At which biaxial strain in the (001) plane does the density of Si3SnO8 (C2) come to 2.858 g/cm³, within 0.010 g/cm³? Calculations with PET-OMat-S in UPET 0.3.1 are used to answer this. Runs can be performed at -2, -1, 0, +1 and +2 %, and at no other setting.

At 0 %, the first run yields 2.818 g/cm³.

It is known that stretching a crystal usually lowers its density. As the value was too low, the search moved to -2 %, and the result was 2.916 g/cm³.

The linear estimate from the last two runs is about -0.8 %. The run is made at -1 %, the nearest available setting, and gives 2.861 g/cm³.

The result agrees with the target of 2.858 g/cm³ within the tolerance, so no further runs were made.

Table of all runs, listed in the order in which they were carried out:

```
strain (%)  density (g/cm³)
0                     2.818
-2                    2.916
-1                    2.861
```